The goal is a crystal with a band gap of 0.92 eV, within 0.10 eV, from a pool of 8 crystals of three elements. Calculations with vdW-DF2, run in SIESTA, check the candidates one by one. All geometries had first been relaxed with PBE, a different method from the one used here.

The following table lists the known mean atomic mass of each candidate.

| candidate | mean atomic mass (u) |
|---|---|
| YTaO4 (P2/c) | 55.6 |
| BaSnS3 (Imma) | 70.4 |
| Na3ICl2 (P-3m1) | 44.5 |
| WSnO5 (Pmn2_1) | 54.6 |
| La2CrO4 (I4/mmm) | 56.3 |
| Ge4SeS3 (Pm) | 58.2 |
| HfVN2 (P-6m2) | 64.4 |
| Al4WMo (F222) | 64.6 |

Within crystals of three elements, earlier results link a higher mean atomic mass to a smaller band gap in most cases. That link steers the choice. First up is Na3ICl2, which gives 2.88 eV. The value is above the target, so the next choice is WSnO5, with a higher mean atomic mass of 54.6 u, and it gives 0.86 eV. The value lies within the tolerance, which makes this crystal the answer to the search.